We want the biaxial strain in the (0001) plane at which NaS (P-62m) has a band gap of 0.817 eV, within 0.006 eV. To find it, runs are made with PBE+D3(BJ) in GPAW. Before these calculations, the structures were relaxed with PBE. The choice of settings is limited to -2, -1, 0, +1 and +2 %, and no further values can be calculated.

We begin at 0 %, which gives 0.850 eV. Too high, then. Since one run alone does not indicate the direction, we make a second at -2 % and obtain 0.786 eV. A straight line through the last two runs reaches the target at about -1.0 %. The nearest available setting is -1 %, which gives 0.820 eV. Since this is close enough to 0.817 eV, the search ends at this point.